Screening of crystals of four elements for a specified band gap

This memo sets out a search among 10 crystals of four elements for a band gap of 0.873 eV within 0.200 eV, calculating one candidate at a time with r2SCANh in VASP 6.6.1. Before these calculations, all structures had been relaxed using PBEsol.

The candidates and their known mean atomic masses are listed below.

```
candidate    structure  mean atomic mass (u)
ScCuTeS           Pmm2                  67.0
Li4Zn3CdAs4      P-43m                  53.0
AlGaIn2O6           R3                  42.2
KLaTi2O6          Amm2                  37.0
ZrHf2TiO8          I-4                  52.0
ScAl2GaO6           Cm                  26.5
MgZn2Se2S       Cmc2_1                  57.5
NaLiTa2O6           R3                  48.8
AlIn2Sb2As        Imm2                  95.8
CsYCdN2           P222                  72.4
```

Earlier results for crystals of four elements show that those with a higher mean atomic mass mostly have a smaller band gap. This guides the choice of candidates. The first candidate is Li4Zn3CdAs4, with a band gap of 1.561 eV. The value exceeds the target. We therefore moved to MgZn2Se2S, whose mean atomic mass is higher at 57.5 u, and obtained 3.312 eV. The result for MgZn2Se2S does not follow the trend with mean atomic mass, so the mean atomic mass is clearly not all that counts. Since the value is too high, the search moves to a higher mean atomic mass and takes CsYCdN2 (72.4 u), which yields 1.181 eV. Being too high, this points towards a higher mean atomic mass. The candidate AlIn2Sb2As, with a mean atomic mass of 95.8 u, gives 0.958 eV. This crystal meets the requirement, and no further candidates need checking.